## Selecting from films with (001) faces that contain boron by surface energy

Calculations with SevenNet-0 in SevenNet were made, one candidate at a time, to find which of 11 films with (001) faces that contain boron reached a surface energy of 2.6 J/m², within 0.1 J/m².

For each candidate, the mean nearest-neighbour distance from earlier calculations is collected in the table below.

```
candidate     crystal structure    film  mean nearest-neighbour distance (Å)
ScBN2(001)                 C2/m  14.6 Å                                1.634
GdB12(001)                Fm-3m   7.5 Å                                1.714
CoWB(001)                  Pnma   6.6 Å                                2.151
Fe2MoB4(001)               Immm  12.5 Å                                1.946
ThB12(001)                Fm-3m   7.6 Å                                1.730
FeB(001)                   Pnma   8.0 Å                                1.920
CoB(001)                   Pnma   3.9 Å                                1.891
NiB(001)                   Cmcm   8.9 Å                                1.896
MnB(001)                   Pnma   8.2 Å                                1.955
Mg2MnB6(001)               C2/m  18.4 Å                                1.895
VB(001)                    Cmcm  10.4 Å                                2.003
```

Previous results for films with (001) faces that contain boron indicated that the mean nearest-neighbour distance and the surface energy mostly rose together, with a larger mean nearest-neighbour distance usually meaning a higher surface energy. This informed the selection.

1. First, Mg2MnB6(001) was calculated, with a result of 1.6 J/m².
2. To bring the value up, the search moved to a larger mean nearest-neighbour distance: VB(001), with 2.003 Å, gave 3.3 J/m².
3. From the last two results, a straight line suggested a mean nearest-neighbour distance of about 1.959 Å. Among those left, MnB(001) was nearest at 1.955 Å, and its result was 2.6 J/m².

The search therefore ended with this crystal, which came within the tolerance of the target.